For TaSi2C3 (P3m1), the biaxial strain in the (11-20) plane is sought that yields a mean nearest-neighbour distance of 1.9345 Å, with a tolerance of 0.0008 Å. Answers are obtained from PBE calculations carried out with VASP. The available runs are restricted to settings of -0.5, 0, +0.5 and +1 %.

The first run, at +1 %, gives 1.9508 Å. The current value is too high. As stretching a crystal usually moves its atoms apart, the appropriate next setting is 0 %, for which the calculation returned 1.9419 Å. A linear estimate based on the last two runs places the target near -0.83 %. The closest available setting is -0.5 %, which yields 1.9345 Å. This value lies within the tolerance, and the search therefore ends after three runs.